We sought the strain along [010] under uniaxial stress at which the density of ZrHf5N6 (P2/m) reaches 12.70 g/cm³, within 0.01 g/cm³, using r2SCAN calculations in VASP. Runs can be performed at -1, -0.5, 0, +0.5 and +1 %, and at no other setting.

We started at -1 % and obtained 12.81 g/cm³. So far the result is too high. It is known that stretching a crystal usually lowers its density. The search therefore moves to 0 %. There the value is 12.76 g/cm³.

From the last two runs, a linear estimate puts the target at about +1.20 %. The run at the nearest setting, +1 %, yielded 12.70 g/cm³. This run, at +1 %, gave 12.70 g/cm³ and met the target. In total, the search took three runs.